Which of the crystals of space group Cm that contain copper has the wanted bulk modulus

PET-OMat-S calculations in UPET 0.3.1 are run one candidate at a time to find which of 11 crystals of space group Cm that contain copper has a bulk modulus of 169.12 GPa, within 4.00 GPa.

Values of the formation energy from earlier calculations are collected below for all candidates.

```
candidate	formation energy (eV/atom)
CaCu2SnSe3S	-0.662
Al6Co2Ni3Cu	-0.553
CoCu5Pt	0.019
AlCuAg2	-0.063
Al3NiCu3	-0.301
Co4NiCu5	0.134
MgCu5S6	-0.346
TaAl6Cu2Mo2	-0.145
Cu4AgPt	-0.019
ZnGaCuS3	-0.643
Al5Cu4Ag	-0.155
```

For crystals of space group Cm that contain copper, earlier results indicate that the bulk modulus is mostly higher where the formation energy is higher, which informs the choice of candidate. For the first candidate, Al3NiCu3, the result is 131.27 GPa. AlCuAg2 follows, as its formation energy of −0.063 eV/atom is higher and the last result was too low. The result is 103.02 GPa. AlCuAg2 moved the result away from the target. Formation energy is evidently not the only factor, and the search continues. Since the result is too low, Co4NiCu5 is chosen for its higher formation energy (0.134 eV/atom). It gives 167.22 GPa. This matches the target of 169.12 GPa within the tolerance, and after three runs the crystal sought has been found.